Mo2Te3Se (P3m1): search over biaxial strain in the (0001) plane for a target effective hole mass

Aim of this series: the biaxial strain in the (0001) plane giving Mo2Te3Se (P3m1) an effective hole mass of 2.2 mₑ within 0.1 mₑ, found from runs with PBE+D3(BJ) in GPAW. Settings available for the runs: -1.5, -0.75, 0, +0.75 and +1.5 %. Nothing in between could be run.

Run 1 was made at -1.5 % and gave 2.6 mₑ. The first run had used a setting at one end of the range, and its result was too high. Only settings on one side were left, so 0 % came next. It gave 1.7 mₑ.

The last two results, joined by a straight line, put the target near -0.83 %. The next run was at -0.75 %, the closest available, and gave 2.2 mₑ. The result lay within the tolerance, so the search stopped there.